**Selecting among crystals that contain indium a crystal with a chosen estimated Vickers hardness**

Here we search 10 crystals that contain indium for one with an estimated Vickers hardness of 3.6 GPa, accepting a deviation of 0.2 GPa. The calculations, made one candidate at a time, use optB88-vdW in SIESTA 5.4.2. The table below lists the volume per atom of each candidate, as known from earlier calculations.

| candidate | structure | volume per atom (Å³) |
|---|---|---|
| In4Sb3P | P-43m | 34.0 |
| AlIn3N4 | P-43m | 14.8 |
| InP | zinc blende | 26.9 |
| InAs | zinc blende | 30.0 |
| GaInSb2 | P-4m2 | 33.5 |
| GaInSbP | R3m | 28.5 |
| GaInAs2 | P-4m2 | 26.9 |
| InN | zinc blende | 16.3 |
| Al3InN4 | P-43m | 11.9 |
| InBSbP | R3m | 22.8 |

Within crystals that contain indium, earlier results show that the estimated Vickers hardness is mostly lower when the volume per atom is larger. This observation guides the choice that follows. Our starting candidate is Al3InN4, whose estimated Vickers hardness is found to be 14.5 GPa. This is too high, so we next choose a crystal with a larger volume per atom: In4Sb3P, whose volume per atom is 34.0 Å³. It gives 3.0 GPa. Assuming a straight line through the two most recent points, the target should correspond to a volume per atom of about 32.8 Å³. We therefore calculate GaInSb2, whose volume per atom of 33.5 Å³ is closest, and obtain 3.2 GPa. Since the value is too low, the next candidate should have a smaller volume per atom. We take InAs (30.0 Å³) and find 3.6 GPa. Its value matches the target of 3.6 GPa within the tolerance, so this crystal is the one we sought.